**Matching a target work function among films with (10-10) faces that contain silicon**

Target: a work function of 4.80 eV, within 0.07 eV. Candidates: 9 films with (10-10) faces that contain silicon. Method: PBEsol in Quantum ESPRESSO, one calculation per candidate. The table below shows each candidate's mean nearest-neighbour distance, as found in earlier calculations.

```
candidate	crystal structure	film	mean nearest-neighbour distance (Å)
Pt2Si(10-10)	P-62m	16.9 Å	2.4104
SiC(10-10)	NiAs type	9.9 Å	1.9885
CaNi2Si(10-10)	P6_3/mmc	6.8 Å	2.4110
Co2NiSi6(10-10)	P-3m1	6.5 Å	2.2635
NbSiC2(10-10)	P6_3mc	8.3 Å	1.9216
MgScPtSi(10-10)	P6_3mc	7.5 Å	2.5675
Ta2V3Si(10-10)	P6_3/mmc	8.4 Å	2.4879
CrPdSiSb(10-10)	–	7 Å, Si at the surface	2.5154
Pd2Si(10-10)	P-62m	5.6 Å	2.3901
```

In earlier results for films with (10-10) faces that contain silicon, a smaller work function mostly came with a larger mean nearest-neighbour distance, so the mean nearest-neighbour distance serves as a guide.

Candidate one is Ta2V3Si(10-10), and it gives 4.38 eV. Below target. Next is Pd2Si(10-10), chosen for its smaller mean nearest-neighbour distance (2.3901 Å), and it gives 4.76 eV. This crystal meets the target, so the search is done.